Which of 12 point defects in crystals that contain molybdenum has a change in volume per atom of -1.300 %, within 0.100 %? We calculated the change in volume per atom for one candidate at a time with SevenNet-0+D3(BJ) in SevenNet. Earlier calculations give the distance to the site's neighbours of each candidate:

| candidate | crystal structure | defect | mean distance to neighbours (Å) |
|---|---|---|---|
| W3MoSe4S4 | Cm | 12.5% Cl | 2.527 |
| W2Mo2SeS7 | P3m1 | 25% V | 2.396 |
| Mo4TeSe4S3 | Pm | P-doped, cell of 24 atoms | 2.440 |
| Mo4SeS7 | P3m1 | 4.76% As | 2.536 |
| Mo2Se3S | P3m1 | As-doped, cell of 24 atoms | 2.527 |
| WMo3S8 | P-6m2 | 11.1% Re | 2.392 |
| WMo3SeS7 | P3m1 | I-doped, cell of 48 atoms | 2.745 |
| WMoS4 | P-6m2 | Fe-doped, cell of 24 atoms | 2.332 |
| Mo4Te3Se2S3 | Cm | 25% P | 2.433 |
| MoSeS | C2/m | Sn-doped, cell of 24 atoms | 2.578 |
| WMoSe2S2 | P3m1 | Br-doped, cell of 24 atoms | 2.611 |
| Mo2TeSe3 | P3m1 | In-doped, cell of 24 atoms | 2.830 |

For point defects in crystals that contain molybdenum, earlier results show that a larger distance to the site's neighbours mostly goes with a larger change in volume per atom. The choice of candidate follows this. We began with I-doped WMo3SeS7, which gives 1.928 %. The result is above the target, so we moved to Mo4Te3Se2S3 with 25% P, whose distance to the site's neighbours is smaller at 2.433 Å. It gives -1.357 %. This meets the target of -1.300 %, so it is the crystal in question.